Goal: among 9 crystals of space group Cmmm, a crystal with a maximum zone-centre phonon frequency without LO shift of 843.75 cm⁻¹ (within 20.00 cm⁻¹). Each candidate was run singly with PET-MAD-S 1.6+D3(BJ) in UPET. The volume per atom of each candidate was already known from earlier calculations:

| candidate | volume per atom (Å³) |
|---|---|
| Cs2Ca2BrCl5 | 31.913 |
| Sc3GaN4 | 10.758 |
| AlAuF4 | 13.559 |
| GaAuF4 | 14.376 |
| Sc3InN4 | 11.509 |
| KAl2TlF8 | 13.152 |
| AuBiBr4 | 33.097 |
| SiGeSn2O8 | 10.197 |
| Sc3AlN4 | 10.444 |

Guide for the choice: in earlier results for crystals of space group Cmmm, those with a larger volume per atom mostly had a lower maximum zone-centre phonon frequency without LO shift. Run 1 was on GaAuF4. The maximum zone-centre phonon frequency without LO shift came to 572.89 cm⁻¹. To bring the value up toward the target, a smaller volume per atom was tried: SiGeSn2O8, at 10.197 Å³, which gave 839.31 cm⁻¹. That matched the target of 843.75 cm⁻¹ within the tolerance, and the search among crystals stopped here.